Finding the pressure that gives Bi2Se3 (Pnma) a set band gap

Search over pressure for Bi2Se3 (Pnma): the band gap should come to 0.660 eV within 0.009 eV. Calculations: PBEsol, GPAW 26.7.0. Structures were relaxed beforehand with LDA. Calculations can be done at 0, 1.5, 3 and 6 GPa only.

The first run, at 1.5 GPa, gives 0.786 eV. Too high. One run does not show which way to go, so a second run is made at 3 GPa: 0.741 eV.

Drawing a straight line through the last two results gives about 5.7 GPa. 6 GPa is the nearest setting and yields 0.666 eV. That is near enough to 0.660 eV, so the search ends after three runs.